Let us find the pressure at which Ge (diamond) reaches a volume per atom of 20.0 Å³, to within 0.3 Å³. We try settings one at a time, calculating each with the unnamed plane-wave code at the LDA level. For this exercise, a calculation can be done at -2, -1, 0, 0.9, 2.1, 4.5, 9, 15, 22.5 and 30 GPa, but not in between or beyond these values.

As a starting point we take 15 GPa, which gives 19.2 Å³.
So far the result is too low. Here it helps that pressure lowers the volume per atom. Following that, we move to 0 GPa, which gives 22.2 Å³.
From the last two results, a straight line suggests about 11.00 GPa. So we try 9 GPa, the nearest available setting. The result is 20.1 Å³.
This is within the tolerance, so the search ends here.

Here is the complete list of runs, in the order in which they were done.

| pressure (GPa) | volume per atom (Å³) |
|---|---|
| 15 | 19.2 |
| 0 | 22.2 |
| 9 | 20.1 |